Question: what biaxial strain in the (0001) plane gives GaN (wurtzite) a band gap of 1.726 eV, within 0.010 eV? The runs below use PBEsol as implemented in FLEUR. I can run calculations only at the following settings: -1.5, -0.75, 0, +0.75 and +1.5 %.

The first run, at -1.5 %, gives 1.951 eV. My first run used the setting at one end of the range, and its result came out too high. That leaves only settings on one side, so I ran -0.75 % next, which gives 1.929 eV. The value moved the right way but stopped short, so I try 0 %, further along. It gives 1.898 eV. The last step went the right way but not far enough, so I go on to +1.5 %. It gives 1.733 eV. +1.5 % gives 1.733 eV, which is close enough to 1.726 eV. That completes the search in four runs.